**Choice of biaxial strain in the (11-20) plane for a target mean nearest-neighbour distance in YSc2In2N5 (R-3m)**

We look for the biaxial strain in the (11-20) plane at which YSc2In2N5 (R-3m) has a mean nearest-neighbour distance of 2.277 Å, within 0.002 Å. The runs use PBEsol in Quantum ESPRESSO. The set of settings for which results can be obtained is limited to -1, -0.5, 0, +0.5 and +1 %.

The first run, at 0 %, gives 2.296 Å. The last result is too high, and stretching a crystal usually moves its atoms apart. Accordingly, -1 % is tried next. It yields 2.273 Å. The target is enclosed by the runs at -1 % and 0 %. At -0.5 %, between them, the value is 2.284 Å. The search ends without a match. The neighbouring settings -1 % and -0.5 % give results on either side of 2.277 Å, and both lie outside the tolerance. The nearer of the two is -1 % (2.273 Å). Linear interpolation places the target at about -0.82 %.